## Effective hole mass across crystals of space group R-3m: a targeted search

Aim: to find which of 8 crystals of space group R-3m has an effective hole mass of 1.8 mₑ, within 0.1 mₑ. The effective hole mass is calculated with PBE in VASP, one candidate at a time. Values of minimum direct gap from earlier calculations are given for all candidates in the table below.

\begin{tabular}{lr}
\hline
candidate & minimum direct gap (eV) \\
\hline
Mg6CdS7 & 2.38 \\
Sc4InN5 & 1.42 \\
Na2HCl & 4.07 \\
HgPb3S4 & 0.67 \\
Rb2Sn2O3 & 1.23 \\
ZnPb3S4 & 0.51 \\
Sr4Se3S & 2.78 \\
CdPb3S4 & 0.72 \\
\hline
\end{tabular}

Among crystals of space group R-3m, earlier calculations indicate that a larger minimum direct gap usually goes with a larger effective hole mass, and the search is guided accordingly.

ZnPb3S4 is calculated first, giving an effective hole mass of 0.2 mₑ. Since the value lies below the target, Na2HCl is chosen for its larger minimum direct gap of 4.07 eV. Its result is 2.1 mₑ. This is too high, so a crystal with a smaller minimum direct gap is taken next: Sr4Se3S, with 2.78 eV. It gives 0.5 mₑ. After three runs, the search was stopped. The selection rule, applied to the data collected, places the required minimum direct gap between 2.78 eV and 4.07 eV. No untried candidate lies within these bounds. Nearest result: Na2HCl, with 2.1 mₑ.